**Searching films with (100) faces for a chosen ionisation energy**

We have 11 films with (100) faces and want one with an ionisation energy of 4.8 eV, within 0.1 eV. The ionisation energy is calculated for one candidate at a time, with PBEsol using VASP.

We begin with what is already known. Earlier calculations provide the mean nearest-neighbour distance for every candidate, and these values are collected here.

```
candidate,crystal structure,film,mean nearest-neighbour distance (Å)
Zn2CdSeS2(100),Imm2,5.9 Å,2.3470
Nb2O5(100),C2/m,6.4 Å,1.8719
MgZn3Hg2O6(100),C2,5.1 Å,1.9065
Ga3AsP2(100),I-4m2,7.8 Å,2.3508
GaIn2P3(100),Imm2,6.1 Å,2.4115
ZnO(100),P4_2/mnm,11.0 Å,1.9051
Sn4PbTe4Se(100),I4/mmm,8.8 Å,2.9396
ZnCd2Hg2S5(100),Imm2,6.1 Å,2.4313
SrZrO3(100),Pnma,8.7 Å,2.1123
NaBF4(100),Cmcm,3.4 Å,1.5562
Ga3SbAs2(100),I-4m2,4.1 Å,2.4388
```

In earlier results for films with (100) faces, the mean nearest-neighbour distance and the ionisation energy have mostly moved in opposite directions, so that a larger mean nearest-neighbour distance usually means a lower ionisation energy. We follow this pattern when choosing the next candidate.

The search starts with MgZn3Hg2O6(100), which gives 6.0 eV.

This is above the target. A larger mean nearest-neighbour distance should help. Zn2CdSeS2(100) has a mean nearest-neighbour distance of 2.3470 Å, and its result is 5.8 eV.

Too high. ZnCd2Hg2S5(100), with a larger mean nearest-neighbour distance of 2.4313 Å, comes next. It yields 5.6 eV.

This is too high, so a crystal with a larger mean nearest-neighbour distance comes next: Ga3SbAs2(100), with 2.4388 Å. It gives 4.9 eV.

With this result the search ends: this crystal is the one that was looked for.